**Protocol: setting the density of CuAuSn2 (P-6m2) through the strain along [1-100] under uniaxial stress**

At which strain along [1-100] under uniaxial stress does the density of CuAuSn2 (P-6m2) reach 9.597 g/cm³, within 0.004 g/cm³? This is answered by calculations with PET-OMat-S in UPET. Within this protocol, a run can be made at each of -3, -2, -1 and 0 %, and at no setting outside this list.

We begin at -3 %, which yields 9.658 g/cm³. The present result is too high, and stretching a crystal usually lowers its density. This points to -1 % as the next setting. There the value comes out at 9.599 g/cm³. The deviation from the target is now within the tolerance. The search therefore ends after two runs.